**Dependence of the uniaxial stress of TiSi6C7 (R3m) on strain along [0001] under uniaxial stress**

The question was at which strain along [0001] under uniaxial stress the uniaxial stress of TiSi6C7 (R3m) comes to -2.888 GPa, within 0.500 GPa. We answered it with GFN1-xTB calculations in tblite 0.8.0. No setting other than -1.5, -0.75, +0.75 and +1.5 % is accessible to the calculations.

The initial run at +0.75 % resulted in 2.532 GPa. So far the result is too high. It is known that more stretching needs more tensile stress. The search therefore moves to -0.75 %. There the value is -2.561 GPa. This lies within the tolerance of the target value. No further runs are needed.